Find the pressure for which the band gap of MgF2 (rutile) equals 11.785 eV, within 0.030 eV. The calculations use G0W0@PBEsol and run in VASP. All structures were first relaxed. This was done with r2SCAN. Only the following settings can be computed: 0, 2.5, 5 and 10 GPa.

At 0 GPa, the first calculation gives 11.506 eV. Step 2. The value from the first run is too low. That run used an end setting, so all remaining settings lie on one side of it. We take 2.5 GPa next. The result is 11.674 eV. A linear estimate from the last two runs gives about 4.2 GPa. The nearest available setting is 5 GPa. There we get 11.792 eV. This value is close enough to the target of 11.785 eV. The search stops here.